Which of 15 crystals that contain nitrogen has an electronic permittivity of 5.1, to within 0.2? The electronic permittivity is calculated with r2SCAN in the unnamed code, one candidate at a time.

The following table lists the band gap of the candidates, as found in earlier calculations.

| candidate | structure | band gap (eV) |
|---|---|---|
| GaAlN2 | Pmc2_1 | 3.6 |
| Zr2TiZn3N6 | P31m | 2.0 |
| GaAlN2 | P4/mmm | 1.7 |
| SiSn2N4 | P2_1/m | 1.5 |
| Al3Ga2InN6 | P31m | 2.6 |
| Y2ScGaN4 | Cm | 1.2 |
| ZnAlNO | Pmc2_1 | 2.5 |
| Sc3Ga2InN6 | Cm | 1.7 |
| HfSi5N8 | R-3m | 2.4 |
| YGaN2 | R-3m | 1.9 |
| CaAlNO | Pmc2_1 | 2.3 |
| YAlGa4N6 | Cm | 2.6 |
| ScAl2InN4 | Pmmm | 2.5 |
| CuAg2C3S3N3 | Cm | 2.4 |
| ZrTi2Zn3N6 | P31m | 1.7 |

Previous results for crystals that contain nitrogen suggest that a larger band gap generally accompanies a lower electronic permittivity. The choice of candidate is guided by this.

1. The first candidate is HfSi5N8, whose electronic permittivity comes out at 5.7.
2. That is too high, so we turn to a crystal with a larger band gap: Al3Ga2InN6, whose band gap is 2.6 eV. It gives 5.0.

So this is the crystal we were seeking, and no further candidates need be examined.